Among 13 crystals of space group P31c that contain oxygen, we look for one with a formation energy of −2.231 eV/atom, to within 0.030 eV/atom. Calculations use PBE+U in VASP 6.6.1, one candidate per run.

Earlier calculations give the following values of volume per atom for the candidates:

| candidate | volume per atom (Å³) |
|---|---|
| CsNiSiO4 | 17.0 |
| VMn3Ag2O8 | 12.1 |
| Mg2V3O8 | 11.1 |
| Li2Mn3SbO8 | 10.9 |
| V3MnCu2O8 | 11.1 |
| KFeGeO4 | 17.2 |
| Mn3Cu2BiO8 | 12.4 |
| RbFeSnO4 | 20.1 |
| Li2V3NiO8 | 10.4 |
| RbVCuO4 | 18.1 |
| NiBi3O6 | 16.4 |
| Li2V3ZnO8 | 10.6 |
| MnBi3O6 | 15.8 |

Earlier results for crystals of space group P31c that contain oxygen point to a trend. A larger volume per atom mostly comes with a higher formation energy, so we pick candidates accordingly. First up is MnBi3O6, which gives −1.502 eV/atom. The value is above the target. A smaller volume per atom is therefore sought, and Li2V3ZnO8 (10.6 Å³) is calculated next, giving −2.370 eV/atom. That's too low, so next is a crystal with a larger volume per atom: VMn3Ag2O8, at 12.1 Å³. It gives −1.643 eV/atom. Following a straight line through the last two points, we look for a volume per atom near 10.9 Å³. That leads to Li2Mn3SbO8 (10.9 Å³), with a result of −2.119 eV/atom. The search ends here without a match. Going by the results so far and the rule that guided the search, the crystal we want should have a volume per atom between 10.6 Å³ and 10.9 Å³, but none of the untried candidates falls in that range. The closest result came from Li2Mn3SbO8, at −2.119 eV/atom.